Finding the share of Ni replaced by Pt that gives CoNi3 (Cu3Au type) its target net spin moment per atom

The question for CoNi3 (Cu3Au type) is at which share of Ni replaced by Pt its net spin moment per atom reaches 0.810 μB, within 0.020 μB. We are answering it with r2SCAN calculations in the unnamed code. Runs are only possible at 0, 16.7, 66.7, 83.3 and 100 %.

We started at 100 % and got 0.770 μB. A value that is too low from the very end of the range narrows things down to one side. Our next run therefore used 66.7 %, and it returned 0.956 μB. Since the target falls between what we got at 66.7 % and at 100 %, the next run is at 83.3 %, between the two. The result is 0.854 μB. The search ends without a match. The target of 0.810 μB falls between the results for 83.3 % and 100 %, two neighbouring settings, yet both miss the tolerance. 100 % comes closest at 0.770 μB, and interpolating linearly puts the target at roughly 92 %.